The density of GeS2 (I-42d) was to be brought to 3.342 g/cm³, within 0.020 g/cm³, by choice of the share of Ge replaced by Sn. The runs used r2SCAN in the unnamed code. Runs were possible only at the following settings: 0, 25, 50, 75 and 100 %.

The first run, at 0 %, gave 3.124 g/cm³.
After the first run at an extreme setting gave a value that was too low, the search was limited to settings on one side. The result for 50 % was 3.335 g/cm³.
The value lay within the tolerance, which ended the search.